**A screen of crystals of space group I4/mmm by minimum direct gap**

The aim is to find, among 10 crystals of space group I4/mmm, a crystal whose minimum direct gap is 3.1 eV to within 0.1 eV. Candidates were calculated one after another using HSE06@PBE in GPAW. Structural relaxation was carried out beforehand with r2SCAN, and the resulting structures were used without further change. The following table gives the previously known mean atomic mass for every candidate.

| candidate | mean atomic mass (u) |
|---|---|
| CsAuCl3 | 87 |
| Y2MgO4 | 38 |
| Cs2BaSnBr2Cl4 | 82 |
| Cs2CdCl4 | 74 |
| Bi2SeO2 | 106 |
| Ca2SiO4 | 25 |
| Cd4CF4 | 60 |
| Sr4As2O | 74 |
| Cs2CdSnBr2Cl4 | 80 |
| ZrHf2O6 | 60 |

Earlier results for crystals of space group I4/mmm show that those with a higher mean atomic mass mostly have a smaller minimum direct gap. This tendency guides the choice of the next candidate.

A first calculation on Ca2SiO4 yields 7.2 eV. The next candidate is Cs2CdSnBr2Cl4, selected for its higher mean atomic mass of 80 u, since the previous value was too high. Its result is 3.1 eV. Since the value is within the tolerance, this crystal is identified as the one sought, and no further candidates need to be examined.